## A search over the pressure for a wanted lattice parameter a of C (P6_3/mmc)

We look for the pressure that brings the lattice parameter a of C (P6_3/mmc) to 2.487 Å within 0.001 Å, calculating with PBEsol in VASP 6.6.1. We can perform runs at 0, 2, 4, 6 and 8 GPa, but at no other settings.

The first run, at 4 GPa, gives 2.494 Å. So far the result is too high. It is known that pressure usually shortens the lattice parameters. The search therefore continues with 6 GPa, and the calculation returns 2.490 Å. A straight line through the last two runs reaches the target at about 7.5 GPa. The nearest available setting is 8 GPa, which gives 2.487 Å. This value satisfies the tolerance, so the protocol stops at this point.